Among 9 crystals of space group Pmm2, we look for one with a volume per atom of 20.6 Å³ ± 0.4 Å³. Candidates are calculated one by one with LDA in CP2K 2026.2.

Known beforehand is the mean atomic mass of every candidate:

<table>
<tr><th>candidate</th><th>mean atomic mass (u)</th></tr>
<tr><td>Mo3SnTe8</td><td>118.95</td></tr>
<tr><td>Cu3Ag3Sn2</td><td>93.96</td></tr>
<tr><td>Al4As2PN</td><td>37.84</td></tr>
<tr><td>Ga4Sb3P</td><td>84.39</td></tr>
<tr><td>Ga4As2PN</td><td>59.21</td></tr>
<tr><td>B4As2PN</td><td>29.76</td></tr>
<tr><td>Al2GaInSb4</td><td>90.69</td></tr>
<tr><td>SiGe</td><td>50.36</td></tr>
<tr><td>Zn4TeSe3</td><td>78.25</td></tr>
</table>

In earlier results for crystals of space group Pmm2, mean atomic masses and volumes per atom mostly rise together. A higher mean atomic mass thus suggests a larger volume per atom.

B4As2PN is calculated first and gives 14.6 Å³.

Too low, so next a crystal with a higher mean atomic mass: Ga4As2PN, at 59.21 u. It gives 20.8 Å³.

That is the crystal we were looking for, found after two runs.